The question here is at which strain along [11-20] under uniaxial stress the volume per atom of Ge (P6_3/mmc) reaches 23.98 Å³, within 0.02 Å³. We'll answer it with PBE calculations in VASP. The runs are limited to 0, +1, +2 and +3 %, with nothing in between.

First try: 0 %, which gives 23.83 Å³.

The value so far is too low, and we know that stretching a crystal usually gives it more volume. That points us to +1 %, which gives 23.98 Å³.

That's within the tolerance of the target, so we can stop here.